Using r2SCAN in VASP, we search for the biaxial strain in the (11-20) plane that brings the band gap of MgGeO3 (R32) to 3.89 eV, accepting any result within 0.02 eV. Only the settings -1.6, -0.8, 0, +0.8 and +1.6 % are available for runs.

A first run at −1.6 % yields 3.96 eV. The first run already used the setting at the end of the range, and its value came out too high. Only settings on one side remain, so the next run used 0 %, which gave 3.81 eV. The last two runs define a straight line that crosses the target at about −0.85 %. At −0.8 %, the closest setting we can use, the result is 3.89 eV. This lies close enough to the target value of 3.89 eV, so no further runs are needed.

Here is the full list of runs described in this section, in the order in which they were carried out.

\begin{tabular}{lr}
\hline
strain (\%) & band gap (eV) \\
\hline
-1.6 & 3.96 \\
0 & 3.81 \\
-0.8 & 3.89 \\
\hline
\end{tabular}